A search among crystals that contain zirconium for a chosen Young's modulus

The question was which of 13 crystals that contain zirconium had a Young's modulus of 194.81 GPa, within 6.00 GPa. The Young's modulus was calculated for one candidate at a time with PET-OMat-S+D3(BJ) in UPET 0.3.1.

The table below lists the mean nearest-neighbour distance of the candidates, as obtained in earlier calculations.

```
candidate           mean nearest-neighbour distance (Å)
Li2ZrWO6 (R3)                                     1.959
MgZrN2 (R-3m)                                     2.229
ZrSiC2 (P6_3mc)                                   1.975
ZrSO (P2_13)                                      2.254
ZrC (zinc blende)                                 2.188
ZrSnSe2S2 (Pm)                                    2.598
Zr2Hf3SeS9 (Cm)                                   2.548
Zr2SeS3 (P3m1)                                    2.579
ZrSiS4 (P2/m)                                     2.386
ZrHf3SeS7 (Cm)                                    2.549
ZrHf2SeS5 (Cm)                                    2.549
BaZr2PbO6 (P4/mmm)                                2.260
Li2ZrSeO6 (R3)                                    1.871
```

In selecting candidates, I relied on the trend found earlier for crystals that contain zirconium: those with a larger mean nearest-neighbour distance mostly showed a lower Young's modulus. Starting with ZrSiC2, the Young's modulus was found to be 130.50 GPa. This was too low, so a crystal with a smaller mean nearest-neighbour distance was tried next: Li2ZrSeO6, with a mean nearest-neighbour distance of 1.871 Å. It gave 220.95 GPa. A straight line through the last two results gave about 1.901 Å for the mean nearest-neighbour distance at the target. The candidate left closest to this was Li2ZrWO6, at 1.959 Å, and it gave 191.81 GPa. This was the crystal that had been sought, and the search ended there.